The question was at which pressure the density of Cu3Ag3Sn2 (P4mm) reached 9.96 g/cm³, within 0.04 g/cm³. We answered it with PET-OMat-S calculations in UPET 0.3.1. The available settings were 0, 2.5, 5 and 10 GPa. No others could be used.

A first run at 0 GPa came out at 9.05 g/cm³. Pressure raises the density. The value so far was too low, so this fixed the side to search. We ran 5 GPa and obtained 9.55 g/cm³. Fitting a straight line to the last two points gave about 9.1 GPa. At 10 GPa, the nearest available setting, the value was 9.94 g/cm³. The target was 9.96 g/cm³, and this result fell within the tolerance. The search ended.